For Pd3PtRu2Si3 (Amm2), the aim is a volume per atom of 13.885 Å³, within 0.020 Å³. The question is what biaxial strain in the (001) plane gets there, and PBEsol calculations in Quantum ESPRESSO answer it. The search is confined to -1, 0, +1 and +2 %, as these are the only settings at which runs can be made.

At 0 %, the starting point, the result is 13.916 Å³.

The result so far is too high, and physics points the way: stretching a crystal usually gives it more volume. Moving accordingly to −1 % gives 13.839 Å³. The search ends without a match. The settings −1 % and 0 % are neighbours, and the target of 13.885 Å³ lies between their results, yet neither comes within the tolerance. The closer of the two is 0 %, with 13.916 Å³, and a straight line between the two results reaches the target at about −0.4 %.